# Searching crystals of space group P3m1 for a chosen maximum zone-centre phonon frequency without LO shift

Calculations with PET-OMat-S in UPET search 10 crystals of space group P3m1 for a maximum zone-centre phonon frequency without LO shift of 305 cm⁻¹, within 10 cm⁻¹, one candidate at a time. For every candidate, the mean atomic mass is available beforehand and appears in the table below.

| candidate | mean atomic mass (u) |
|---|---|
| MgZn3Te2Se2 | 79 |
| Si3Ge5Sn3C | 68 |
| Zn2HgTe3 | 119 |
| Ga4In2Sb3As3 | 92 |
| CdPbS2 | 96 |
| HfVRuN3 | 62 |
| GaBBi4Sb2 | 145 |
| Al2GaN3 | 28 |
| Al3Ga2InP6 | 43 |
| SiSn3 | 96 |

Among crystals of space group P3m1, a higher mean atomic mass mostly goes with a lower maximum zone-centre phonon frequency without LO shift, as earlier results show. The search uses this to pick candidates.

For the first candidate, Si3Ge5Sn3C, the calculation gives 520 cm⁻¹.

That is too high, so the next candidate has a higher mean atomic mass: Zn2HgTe3, at 119 u. It gives 174 cm⁻¹.

Since the value is too low, the search moves to Ga4In2Sb3As3, whose mean atomic mass is lower at 92 u. Its result is 236 cm⁻¹.

The result falls short of the target. We turn to a crystal with a lower mean atomic mass, MgZn3Te2Se2 with 79 u, and obtain 296 cm⁻¹.

This matches the target of 305 cm⁻¹, and the search stops after four runs.